## Selecting from crystals that contain aluminium by volume per atom

Which of 10 crystals that contain aluminium has a volume per atom of 12.9 Å³? A deviation of up to 0.5 Å³ is accepted. The volume per atom is computed with LAK in VASP, for one crystal after another.

The mean atomic mass of every candidate is already known and is listed below.

| candidate | mean atomic mass (u) |
|---|---|
| Cr2Al (I4/mmm) | 43.7 |
| Al8Pt3Ru5 (Pm-3m) | 81.7 |
| Al2SbP (P-4m2) | 51.7 |
| AlGaIn2P4 (P3m1) | 56.3 |
| SrTiAl2O6 (R32) | 28.5 |
| AlNi2 (I4/mmm) | 48.1 |
| AlGaO3 (R3c) | 28.9 |
| Sc2Al2InN5 (R-3m) | 32.9 |
| GaAl3N4 (P-43m) | 25.8 |
| YSc2Al2N5 (R3m) | 30.3 |

Among crystals that contain aluminium, a higher mean atomic mass mostly goes with a larger volume per atom. The search uses this to choose the next candidate. The first candidate is AlGaIn2P4. Its volume per atom comes out as 23.8 Å³. This result is too high. The next candidate therefore has a lower mean atomic mass. It is GaAl3N4, with a mean atomic mass of 25.8 u. Its result is 10.8 Å³. The last two results define a straight line in mean atomic mass. This line meets the target near 30.7 u. YSc2Al2N5 is nearest to that, at 30.3 u, and gives 11.0 Å³. The target is higher than this result. The next choice is Cr2Al, whose mean atomic mass is higher, at 43.7 u. It gives 12.7 Å³. This is the crystal the search was looking for. It was found after four runs.